Selecting among crystals that contain nitrogen by minimum direct gap

The question to be answered is which of 13 crystals that contain nitrogen has a minimum direct gap of 1.77 eV, within 0.10 eV. The minimum direct gap is calculated for one candidate at a time with RPBE in Quantum ESPRESSO.

Earlier calculations give the mean nearest-neighbour distance of the candidates, which is tabulated below.

```
candidate  structure  mean nearest-neighbour distance (Å)
GaInN2         P-4m2                               2.0533
GaAlN2         P-4m2                               1.9297
ScAlN2          P3m1                               1.9620
InAlN2          P3m1                               1.9762
YAl2InN4       P-42m                               2.0242
YScN2         P4/mmm                               2.3744
Al2InBN4       P-42m                               1.7921
B4PN3          P-43m                               1.6743
InAlN2          R-3m                               2.1675
AlBN2          P-4m2                               1.7057
BN          wurtzite                               1.5705
ScInN2        P4/mmm                               2.3119
ScGaN2          P3m1                               2.0203
```

The selection is guided by earlier results for crystals that contain nitrogen, in which a larger mean nearest-neighbour distance mostly accompanies a smaller minimum direct gap.

Al2InBN4 is calculated first. The result is 1.89 eV.

The value lies above the target. A candidate with a larger mean nearest-neighbour distance is therefore needed, and GaAlN2, with 1.9297 Å, is calculated, giving 2.65 eV.

The rule of thumb is not followed by GaAlN2, whose result lies further from the target. Factors other than the mean nearest-neighbour distance must therefore play a part, and the search is continued. As the result is too high, YAl2InN4 is taken next, its mean nearest-neighbour distance of 2.0242 Å being larger. The calculation gives 1.78 eV.

Since the target of 1.77 eV is met within the tolerance, this crystal is taken as the answer.